Question: at which share of Ge replaced by Si does the maximum zone-centre vibration frequency of Ge (P4_32_12) reach 497.5 cm⁻¹, within 5.0 cm⁻¹? Answered by calculations with PBEsol in the unnamed code. Given: calculations can be carried out at 0, 33.3, 50, 75 and 100 % and at no intermediate or further setting.

Run 1 (33.3 %): 401.4 cm⁻¹.

Below the target, with no direction known from a single run. Run 2, at 0 %: 283.0 cm⁻¹.

By a straight line through the last two points, the target lies at about 60 %. Next run at 50 %, the nearest possible setting, gives 472.2 cm⁻¹.

Since the last step did not go far enough, the next run is further on, at 75 %. Result: 494.8 cm⁻¹.

This is close enough to the target, and the search ends here after four runs.